The search is for a crystal among 14 crystals of space group P-31m whose volume per atom is 36.90 Å³, within 0.60 Å³. Candidates are calculated one at a time with PBE+D3(BJ) in VASP.

The mean atomic mass of each candidate is already known and is listed below.

```
candidate,mean atomic mass (u)
BiCl3,79
ZrHfCl6,60
RhRuBr6,85
ZrHf2S6,71
SnCl3,56
BiBr3,112
AsI3,114
Pt2SnS6,78
TiVI6,108
MgCd2Cl6,51
HfCl3,71
Zr2HfSe6,93
TiCl3,39
BiI3,147
```

Earlier results for crystals of space group P-31m show that those with a higher mean atomic mass mostly have a larger volume per atom. This relation guides the choice among the candidates.

First, BiI3 is calculated. Its volume per atom comes out as 42.29 Å³. To bring the value down, a crystal with a lower mean atomic mass is needed. AsI3, with 114 u, gives 36.62 Å³. With this result the search is complete after two runs, and this crystal is the one sought.